Selecting from crystals that contain zirconium by shear modulus

Among 11 crystals that contain zirconium, the search is for one with a shear modulus of 93.96 GPa within 5.00 GPa, using PET-OMat-S calculations in UPET, one candidate at a time.

Earlier calculations give the formation energy of each candidate, as listed below.

<table>
<tr><th>candidate</th><th>structure</th><th>formation energy (eV/atom)</th></tr>
<tr><td>Zr4Hf3N7</td><td>C2/m</td><td>-1.82</td></tr>
<tr><td>BaZrInSi2</td><td>Cmmm</td><td>-0.29</td></tr>
<tr><td>ZrAlC2</td><td>R-3m</td><td>-0.07</td></tr>
<tr><td>Zr3Ti3SiGe2</td><td>P-62m</td><td>-0.77</td></tr>
<tr><td>Zr2Hf4TiIrSi8</td><td>Pm</td><td>-0.73</td></tr>
<tr><td>ZrWN2</td><td>P6_3/mmc</td><td>-0.82</td></tr>
<tr><td>ZrTaIr2Si2</td><td>Pmn2_1</td><td>-0.96</td></tr>
<tr><td>ZrHf2B2C</td><td>P3m1</td><td>-0.60</td></tr>
<tr><td>ZrTa2N3</td><td>P-6m2</td><td>-1.07</td></tr>
<tr><td>ZrTi2WC4</td><td>R-3m</td><td>-0.65</td></tr>
<tr><td>Zr4Pd3PtSiGe3</td><td>Pm</td><td>-0.96</td></tr>
</table>

Earlier results for crystals that contain zirconium show that those with a higher formation energy mostly have a lower shear modulus, and this guides the choice.

The search opens with BaZrInSi2, which gives 16.18 GPa. Too low. Next comes ZrTaIr2Si2, whose formation energy is lower, at -0.96 eV/atom, and its result is 98.79 GPa. This meets the target: ZrTaIr2Si2 gives 98.79 GPa, after two runs in all.